The question addressed was at which biaxial strain in the plane normal to [001] the volume per atom of Ge (P6_3/mmc) attains 22.93 Å³, within 0.02 Å³. It was answered by r2SCAN calculations performed with the unnamed code. The accessible settings are restricted to 0, +0.34, +0.77 and +1.22 %, and no runs are possible at any other value.

Initially, 0 % was used, and 22.80 Å³ was obtained.

A value that is too low has been obtained up to this point. Since stretching a crystal usually gives it more volume, the setting +0.77 % is selected next, and the result is 23.11 Å³.

A straight line through the last two runs reaches the target at about +0.32 %. The nearest available setting, +0.34 %, was used next and gave 22.94 Å³.

This lies within the tolerance, and the search is ended.